Here we want to know what strain along [110] under uniaxial stress brings the transverse strain of GaAs (zinc blende) to −0.6 %, within a tolerance of 0.1 %. Each step is a calculation with LDA using SIESTA. Before you choose, check which settings are available. The calculations exist only for -2.4, -1.2, +1.2 and +2.4 %.

As a first run, we take −1.2 %. This gives 0.3 %. So far the value is too high. Since a crystal that is stretched in one direction usually shrinks across it, the next setting should lie on the side this points to, so we try +1.2 %. It gives −0.3 %. From the last two runs, a linear estimate puts the target at roughly +2.4 %. We take +2.4 %, the nearest available setting, and obtain −0.6 %. Here the result matches the target of −0.6 % within the tolerance, and the search ends.